We looked among 13 single layers for one whose ionisation energy came to 5.93 eV, within 0.09 eV, calculating one candidate after another with LDA in GPAW. The table below shows the band gap for every candidate, taken from earlier calculations.

| candidate | band gap (eV) |
|---|---|
| CuCl | 1.440 |
| PbBr2 | 2.562 |
| Pt2SnTe4S2 | 1.079 |
| AlSb | 0.896 |
| Cu2WS4 | 1.614 |
| Al4Te2SeS | 1.596 |
| Hf3Se5S | 0.390 |
| TiO2 | 2.800 |
| ZrSn2Se6 | 0.163 |
| Bi3SbTe6 | 0.819 |
| Mg4I3Br5 | 3.828 |
| ZrBr2 | 0.590 |
| BSb | 0.304 |

The choice of candidates drew on a pattern seen earlier in single layers: where the band gap was larger, the ionisation energy was mostly higher as well. The search began with Bi3SbTe6, which gave 5.41 eV. The result fell short, so a crystal with a larger band gap came next. CuCl, at 1.440 eV, gave 5.61 eV. Joining the last two results with a straight line suggested a band gap near 2.434 eV. PbBr2, at 2.562 eV, was the nearest remaining choice and gave 7.02 eV. The last two points, on a straight line, placed the target at a band gap of about 1.695 eV. Among those left, Cu2WS4 with 1.614 eV came closest. Its result was 5.88 eV. This was the crystal in question, since its value lay within the tolerance of the target.